Objective: identify which of 10 films that contain silicon has a work function of 4.891 eV, within 0.060 eV. The work function is calculated with PBEsol in the unnamed plane-wave code, one candidate at a time.

For each candidate, mean nearest-neighbour distance is already available from earlier calculations:

```
candidate	crystal structure	film	mean nearest-neighbour distance (Å)
Th2SiGe(010)	Pmc2_1	11.7 Å	2.83
Hf2TaSi2(100)	P4/mbm	6.8 Å	2.57
Pt2SiGe(010)	Pmc2_1	18.0 Å	2.42
Ti2SiGe(010)	P2_1/m	9.1 Å	2.48
Ti3MoSi2C6(100)	C2	14.5 Å	1.91
Zr2SiGe(010)	Pmn2_1	7.0 Å	2.59
NiRuSi2(100)	Pmn2_1	4.5 Å	2.31
BaSi2(001)	P4_332	8.3 Å	2.64
WMoSi4(100)	C2/m	11.7 Å	2.55
Si9C(11-20)	R3m	5.5 Å	2.21
```

The choice of candidate follows a trend seen in earlier results for films that contain silicon. There, a larger mean nearest-neighbour distance mostly comes with a smaller work function. Candidate 1: Hf2TaSi2(100). Result: 3.999 eV. The last value is too low. Moving to a smaller mean nearest-neighbour distance, the next candidate is NiRuSi2(100), with 2.31 Å. It gives 4.779 eV. Joining the last two results by a straight line gives a mean nearest-neighbour distance of roughly 2.27 Å for the target. The closest candidate left is Si9C(11-20), with 2.21 Å. It gives 5.007 eV. Search closed without a match. The results so far and the search rule place the wanted crystal at a mean nearest-neighbour distance between 2.21 Å and 2.31 Å. None of the untried candidates falls in that interval. Closest result: NiRuSi2(100), at 4.779 eV.